**Tuning the maximum zone-centre phonon frequency without LO shift of Si3Sn (P3m1) by pressure**

The target is a maximum zone-centre phonon frequency without LO shift of 463 cm⁻¹ for Si3Sn (P3m1), with a tolerance of 1 cm⁻¹. We vary the pressure and compute each setting with PET-OMat-S in UPET 0.3.1. Runs are possible only at 0, 1, 2 and 3 GPa, and the search therefore stays within this set.

The first run, at 0 GPa, gives 444 cm⁻¹.
With the first setting at the edge of the range and its value too low, the search has only one direction to go. It proceeds to 1 GPa, which gives 451 cm⁻¹.
A straight line through the last two runs reaches the target at about 2.7 GPa. The nearest available setting is 3 GPa, and it gives 464 cm⁻¹.
This is close enough to the target of 463 cm⁻¹, and the protocol ends after three runs.